# Which of the cadmium-doped crystals that contain oxygen meets a set change in volume per atom

Target: a change in volume per atom of 2.653 %, within 0.200 %, from a pool of 12 cadmium-doped crystals that contain oxygen. Each run covers one candidate, using SevenNet-0 in SevenNet 0.13.0.

The table below lists the distance to the site's neighbours for each candidate, as known from earlier calculations.

| candidate | crystal structure | defect | mean distance to neighbours (Å) |
|---|---|---|---|
| TaNbAl2O8 | Cm | Cd-doped, cell of 36 atoms | 2.234 |
| NaMnO2 | P2/c | Cd-doped, cell of 32 atoms | 2.370 |
| Si2N2O | Cmc2_1 | Cd-doped, cell of 40 atoms | 2.142 |
| InGaZnO4 | R3m | Cd-doped, cell of 49 atoms | 2.199 |
| TiZnO3 | R3c | Cd-doped, cell of 40 atoms | 2.311 |
| Al4GeO8 | C2/m | Cd-doped, cell of 26 atoms | 2.233 |
| Ca3InO | Pm-3m | Cd-doped, cell of 35 atoms | 2.847 |
| ZnO | rock salt | Cd-doped, cell of 32 atoms | 2.290 |
| LaYAl2O6 | Imm2 | Cd-doped, cell of 40 atoms | 2.199 |
| AlGa3O6 | R3 | Cd-doped, cell of 40 atoms | 2.261 |
| AlCuO2 | R-3m | Cd-doped, cell of 28 atoms | 2.242 |
| Al3GaO6 | R3 | Cd-doped, cell of 40 atoms | 2.255 |

The choice is guided by earlier results for cadmium-doped crystals that contain oxygen: where the distance to the site's neighbours is larger, the change in volume per atom is mostly smaller. We start with Cd-doped TaNbAl2O8, which gives 4.766 %. Too high. Moving to a larger distance to the site's neighbours, we try Cd-doped NaMnO2 (2.370 Å) and get 0.332 %. The linear estimate from the last two results is a distance to the site's neighbours of about 2.299 Å. Cd-doped ZnO, with 2.290 Å, is nearest among those left and gives 2.286 %. A straight line through the last two results puts the target at a distance to the site's neighbours of about 2.275 Å. Of the candidates left, Cd-doped AlGa3O6 comes nearest with 2.261 Å, and it gives 2.724 %. The search is therefore over: this crystal meets 2.653 %.